For NiPS3 (C2/m), the biaxial strain in the (001) plane was sought at which the strain normal to the plane equals 0.45 %, within 0.05 %. The answer was obtained from rev-vdW-DF2 calculations in VASP. The answer has to be looked for among -1, -0.5, +0.5 and +1 %, since runs are possible at these settings only.

A value of -0.24 % was obtained from the first run, at +0.5 %. The run so far gave a value that is too low, and a crystal that is stretched in a plane usually gets thinner across it. This points towards -0.5 %, which was run next and gave 0.24 %. By a linear estimate through the last two runs, about -0.94 % would be needed. At -1 %, the nearest setting available, 0.48 % was obtained. This lies within the tolerance, and the search was stopped after three runs.